Target ionisation energy within a set of films that contain fluorine

Goal: find which of 15 films that contain fluorine has an ionisation energy of 9.53 eV, within 0.20 eV. Candidates are calculated one at a time with HSE06@PBE in GPAW. The structures used here had been relaxed with PBEsol.

The table lists the band gap of each candidate as obtained in earlier calculations.

| candidate | crystal structure | film | band gap (eV) |
|---|---|---|---|
| LiAgF4(001) | P2_1/c | 8.1 Å | 3.3 |
| RbF(001) | rock salt | 14.0 Å | 6.8 |
| CsHF2(100) | I4/mcm | 9.2 Å | 8.3 |
| LuF3(10-10) | P-3m1 | 9.9 Å | 9.5 |
| BaCdPF(100) | P4/nmm | 4.3 Å | 1.5 |
| NaTlF2(11-20) | R-3m | 7.0 Å | 4.1 |
| LiF(001) | – | 10 Å, Li at the surface | 8.7 |
| KF(110) | rock salt | 3.8 Å | 6.8 |
| Li3Al3Cl2F10(110) | – | 9 Å, Cl at the surface | 6.8 |
| CsBrF(110) | I4/mmm | 6.1 Å | 4.0 |
| Li2PtF6(001) | P4_2/mnm | 13.7 Å | 4.6 |
| LiAgF2(11-20) | P6_3/mmc | 7.3 Å | 3.6 |
| K2GeF6(10-10) | P-3m1 | 14.6 Å | 8.3 |
| LiAlF4(110) | P-43m | 5.9 Å | 9.1 |
| BaIF(100) | P4/nmm | 11.5 Å | 4.5 |

Earlier results for films that contain fluorine show that those with a larger band gap mostly have a higher ionisation energy. This guides the choice.

Run 1, BaCdPF(100): 4.11 eV. The value falls short, so we choose a larger band gap. CsHF2(100), with 8.3 eV, gives 9.23 eV. A straight line through the last two results meets the target at a band gap of about 8.7 eV, so we calculate LiF(001), the nearest remaining at 8.7 eV, and get 9.44 eV. The target of 9.53 eV is met, and the search ends with this crystal.